Among 8 crystals that contain aluminium, the search is for a crystal with an elastic constant C13 of 53.8 GPa, within 1.0 GPa, and the candidates are taken one by one and calculated with LAK using VASP 6.6.1. As a starting point, the table below collects the volume per atom of each candidate, as obtained in earlier calculations.

| candidate | structure | volume per atom (Å³) |
|---|---|---|
| Al3As2P | I-4m2 | 22.569 |
| Al3Sb2As | P3m1 | 28.297 |
| AlInAs2 | P-4m2 | 26.513 |
| AlP | wurtzite | 20.772 |
| Al2InAsP2 | P3m1 | 23.552 |
| AlAs | wurtzite | 23.556 |
| YScAlN3 | P3m1 | 11.633 |
| AlSb | wurtzite | 30.779 |

Among crystals that contain aluminium, a larger volume per atom has mostly gone together with a lower elastic constant C13 in earlier results, which provides a guide for the search. The search begins with Al3Sb2As, whose elastic constant C13 comes out as 26.7 GPa. Since this is too low, a crystal with a smaller volume per atom is taken next: Al3As2P, with a volume per atom of 22.569 Å³, which gives 54.3 GPa. The target is met by Al3As2P, whose value of 54.3 GPa was reached after two runs.